This part records a search among 15 crystals that contain nitrogen for a band gap of 1.49 eV, within 0.09 eV. Each candidate was calculated on its own with PW91 in SIESTA. I took the crystal structures as relaxed with PBEsol and did not relax them again.

Here are the candidates with their mean atomic mass, which I had before the search.

| candidate | mean atomic mass (u) |
|---|---|
| Si3N4 (P31c) | 20 |
| Hf2TiCN2 (I4mm) | 74 |
| Ta2CN (Imm2) | 97 |
| Sc2Al3In2N7 (Cm) | 36 |
| HfTi2Nb3C3N3 (Cm) | 53 |
| HfTaN2 (Amm2) | 97 |
| BaNi2N2O8 (R-3) | 32 |
| Lu3InN4 (C2/m) | 87 |
| ZrV2CN2 (P3m1) | 39 |
| Sr3AsN (Pnma) | 70 |
| NbVCN (R3m) | 42 |
| TaNbN2 (P-6) | 75 |
| InB2PN2 (Cm) | 33 |
| Y2Sc2GaN5 (R3m) | 41 |
| ScAlN2 (R-3m) | 25 |

In my earlier results for crystals that contain nitrogen, those with a higher mean atomic mass mostly have a smaller band gap. I used this to guide the choice, but only within crystals that contain nitrogen.

First I calculated Hf2TiCN2 and got 0.00 eV.

The value lies below the target, so I went on to NbVCN, whose mean atomic mass is lower (42 u). It gave 0.00 eV.

The result was below the target, so the next run was ScAlN2, with its lower mean atomic mass of 25 u. It gave 0.75 eV.

Too low. I picked Si3N4 next, with a lower mean atomic mass of 20 u, and obtained 4.63 eV.

After four runs, I stopped the search without a match. Judging from the results so far and the rule that guided the search, the wanted crystal should have a mean atomic mass between 20 u and 25 u, but none of the untried candidates lies in that range. The closest result was that of ScAlN2, at 0.75 eV.